For MnO2 (Pnma), which thickness of a film with (100) faces gives a mean nearest-neighbour distance of 1.8306 Å within 0.0030 Å? Calculations with LDA in the unnamed plane-wave code answer this. The run grid is fixed at 4.5, 9, 13.6 and 18.1 Å. Points between these settings cannot be run.

At 9 Å, the first calculation gives 1.8125 Å.

Too low. The direction is not yet known. A probe at 18.1 Å gives 1.8390 Å.

The results at 9 Å and 18.1 Å bracket the target. We run at 13.6 Å. Result: 1.8301 Å.

This falls within the tolerance, and the search is done.